### Target band gap of W2MoSe3S3 (single layer): determination of the strain along the line at right angles to a shortest lattice vector under uniaxial stress

Target: a band gap of 1.56 eV for W2MoSe3S3 (single layer), within 0.01 eV, set by strain along the line at right angles to a shortest lattice vector under uniaxial stress. Runs use PBEsol in GPAW 26.7.0. The accessible settings are limited to 0, +1.2, +2.4 and +3.6 %.

First run: 0 %, with 1.74 eV. The first run used an extreme setting and gave a value that is too high, which leaves settings on one side only. The next is +1.2 %, giving 1.68 eV. A linear estimate from the last two runs puts the target near +3.6 %. The closest setting available is +3.6 %, which gives 1.56 eV. The result is within the tolerance, so the search stops here, after three runs.